This section records a search among 9 crystals that contain iron for one with a density of 8.6 g/cm³, with a tolerance of 0.4 g/cm³. Candidates are calculated one after another with PBE using VASP. The table below gives the known mean atomic mass of each candidate.

| candidate | structure | mean atomic mass (u) |
|---|---|---|
| KCaLaFeO6 | F-43m | 37 |
| FePt | WC type | 125 |
| FeGe | CsCl type | 64 |
| Fe2Co | Fmmm | 57 |
| K2FeO3 | P6/mmm | 30 |
| FeGe | P6/mmm | 64 |
| FeSi | P6/mmm | 42 |
| FePt5 | P-6m2 | 172 |
| Sc3Fe | Cu3Au type | 48 |

In earlier results for crystals that contain iron, a higher density was mostly found where the mean atomic mass was higher. This relation, limited to crystals that contain iron, is used to select candidates.

The search starts with KCaLaFeO6, which gives 4.6 g/cm³. The result is below the target, which points to a crystal with a higher mean atomic mass. FeGe (CsCl type), whose mean atomic mass is 64 u, gives 8.8 g/cm³. The crystal sought has therefore been found, after two runs.